Picking a crystal by its minimum direct gap from crystals of space group Pc

I look among 12 crystals of space group Pc for one with a minimum direct gap of 2.93 eV, within 0.10 eV. Each candidate is calculated separately with LDA in GPAW 26.7.0. The crystal structures come from an earlier relaxation with PBEsol.

The mean atomic mass of each candidate is already known and listed below.

| candidate | mean atomic mass (u) |
|---|---|
| Li2AlGaO4 | 21.82 |
| AlGaAg2O4 | 47.06 |
| ZrHfSe4 | 97.60 |
| MgZnO2 | 30.42 |
| Zn2SiGeN4 | 35.94 |
| ScTaO4 | 48.32 |
| ZrHfO4 | 55.62 |
| HfTiSe4 | 90.37 |
| AlGaIn2N4 | 47.80 |
| Ga4As3P | 66.83 |
| HfGeO4 | 52.52 |
| SiGeO4 | 27.45 |

To pick candidates, I rely on what earlier results show for crystals of space group Pc: those with a higher mean atomic mass mostly have a smaller minimum direct gap.

I start with Li2AlGaO4. The calculation gives 4.10 eV. Too high. The next candidate should have a higher mean atomic mass, so I pick Zn2SiGeN4 (35.94 u), which gives 2.83 eV. The result for Zn2SiGeN4 is 2.83 eV, which meets the target. I stop here after two runs.